## Locating a target transverse speed of sound among crystals of three elements

The aim was to find which of 16 crystals of three elements has a transverse speed of sound of 1.27 km/s to within 0.08 km/s. Candidates were calculated one after another with UPET at the PET-MAD-S 1.6 level. The mean atomic mass of each candidate, which is already known, is listed in the following table.

```
candidate	mean atomic mass (u)
CsK3Se6 (Cm)	72.40
ZrVSi2 (Pmmm)	49.58
BaBeS4 (P2_1/c)	45.76
HfSn5C6 (P31m)	70.34
LaSiGe (P2/c)	79.88
CdHgS2 (P3m1)	94.28
CdSnBi2 (I-42d)	162.27
Hf4CN2 (I4/mmm)	107.71
Al5Sb4P (Imm2)	65.29
Hg5Se2S3 (R3m)	125.71
Si3Ge3P8 (C2)	39.28
CaLiMg2 (P4/mmm)	23.91
Si5Ge6Sn (P3m1)	57.91
YZrHf2 (P-6m2)	134.28
ZnHg2S3 (Imm2)	93.79
Al5As4P (Imm2)	46.56
```

The choice of the next candidate was based on earlier results for crystals of three elements, according to which a higher mean atomic mass is mostly accompanied by a lower transverse speed of sound.

1. Initially, Si5Ge6Sn was calculated, and its transverse speed of sound was found to be 3.13 km/s.
2. As the value was too high, Hg5Se2S3 was taken next because of its higher mean atomic mass of 125.71 u. A value of 1.29 km/s was obtained.

Agreement within the tolerance was thereby obtained, and the search among the crystals was ended after two runs.